Among 11 crystals that contain germanium, which one has a band gap of 3.9 eV, to within 0.1 eV? Each candidate is calculated in turn with rev-vdW-DF2, using CP2K. The geometries come from an earlier relaxation with PBE. We already know the mean atomic mass of all the candidates. The values are listed below.

| candidate | structure | mean atomic mass (u) |
|---|---|---|
| Si4GeC5 | R3m | 24.50 |
| SiGe | Pnma | 50.36 |
| SiGe3O8 | C2/m | 31.16 |
| Si3Ge2 | R3m | 45.90 |
| Hf3Ge3N8 | R3 | 61.82 |
| K2GeAs2 | Ibam | 60.13 |
| WSiGe | I4mm | 94.85 |
| Mo2Ge2SnC | P3m1 | 77.98 |
| Si5GeN8 | Pm | 23.22 |
| Sc4AlGeC2 | P-6m2 | 37.93 |
| SiGe5N8 | Pm | 35.95 |

Previous work on crystals that contain germanium shows that a higher mean atomic mass mostly comes with a smaller band gap, which gives us a sensible order in which to try the candidates.

1. Our first candidate, Si4GeC5, gives 1.8 eV.
2. This is too low, so the next candidate should have a lower mean atomic mass: Si5GeN8, with 23.22 u. It gives 4.0 eV.

This is the crystal we were looking for, so the search stops here.